The volume per atom of Au (fcc) should come to 17.99 Å³, within 0.02 Å³. The biaxial strain in the (110) plane that achieves this is sought with PBE in Quantum ESPRESSO 7.5. The available settings are -2.4, -1.2, 0, +1.2 and +2.4 %, and nothing in between can be run.

Starting at 0 % yields 17.93 Å³.

Current value: too low. It is known that stretching a crystal usually gives it more volume. Accordingly, +1.2 % comes next and gives 18.00 Å³.

Close enough to 17.99 Å³. The search stops after two runs.

For exactly 17.99 Å³, interpolation between runs gives about +1.03 %.